In this example we wanted to know at which share of Y replaced by Mg the shear modulus of YB2 (P6/mmm) reached 135 GPa, within 2 GPa. We answered this with PBEsol calculations in VASP. We restricted ourselves to 0, 33.3, 66.7 and 100 %, because no calculations could be carried out at any other setting.

Our first run was at 0 %. It gave 160 GPa.
We had started at one end of the range, and the result there was already too high. Because no setting lay further out on that side, the search could only continue in the other direction. The next run used 66.7 % and returned 130 GPa.
The runs at 0 % and 66.7 % bracketed the target. We picked 33.3 % between them and got 136 GPa.
That result fell within the tolerance of the target, and we ended the search after three runs.